# Matching a set mean nearest-neighbour distance: survey of crystals of two elements

We require a crystal, from 10 crystals of two elements, whose mean nearest-neighbour distance is 2.77 Å (tolerance 0.02 Å). Each candidate is calculated in turn with UPET at the PET-OMAD-S level. The following table gives the known mean atomic mass for every candidate.

<table>
<tr><th>candidate</th><th>structure</th><th>mean atomic mass (u)</th></tr>
<tr><td>ZrTa</td><td>P-3m1</td><td>136.1</td></tr>
<tr><td>Ni2Si3</td><td>P-3m1</td><td>40.3</td></tr>
<tr><td>LiAg2</td><td>CdI2 type</td><td>74.2</td></tr>
<tr><td>CuIr</td><td>WC type</td><td>127.9</td></tr>
<tr><td>CsI</td><td>CsCl type</td><td>129.9</td></tr>
<tr><td>MgHf</td><td>Cmcm</td><td>101.4</td></tr>
<tr><td>PtW</td><td>Pmma</td><td>189.5</td></tr>
<tr><td>TiSi2</td><td>P6_222</td><td>34.7</td></tr>
<tr><td>Pt5Rh3</td><td>I4/mmm</td><td>160.5</td></tr>
<tr><td>Ru3Si2</td><td>P-3m1</td><td>71.9</td></tr>
</table>

In crystals of two elements, earlier calculations show the mean nearest-neighbour distance tending to be larger when the mean atomic mass is higher. Candidates are chosen with this in mind.

We began with CsI, which gives 3.90 Å.

The value exceeds the target. We therefore moved to TiSi2, whose mean atomic mass is lower at 34.7 u, and obtained 2.55 Å.

The straight line through the two latest results meets the target at a mean atomic mass of about 50.2 u. Among the remaining crystals Ni2Si3, with 40.3 u, is closest, and its result is 2.32 Å.

The result for Ni2Si3 moved away from the target, contrary to the rule of thumb, so the mean atomic mass is not the only factor at work. Next comes MgHf, chosen for its higher mean atomic mass of 101.4 u because the last result was too low, and it yields 2.89 Å.

The last two results, joined by a straight line, point to a mean atomic mass of about 88.5 u. LiAg2, with 74.2 u, is the closest remaining candidate and gives 2.76 Å.

This is the crystal sought, and the search ends after five runs.